## Search over pressure for a target mean nearest-neighbour distance in Sb (Pm-3m)

For Sb (Pm-3m), we look for the pressure that gives a mean nearest-neighbour distance of 3.090 Å within 0.002 Å, using PBE calculations in ABINIT 10.8.3. The setup permits runs at 0, 0.5, 1 and 1.5 GPa. No intermediate or further settings enter the calculation.

We start at 1 GPa and obtain 3.093 Å. The current value is too high. Since pressure usually brings the atoms closer together, the search moves to 1.5 GPa, which gives 3.084 Å. No setting meets the tolerance. The results for 1 GPa and 1.5 GPa, which are neighbours, bracket the target of 3.090 Å. We report 1 GPa, with 3.093 Å, as the closest, and linear interpolation places the target near 1.17 GPa.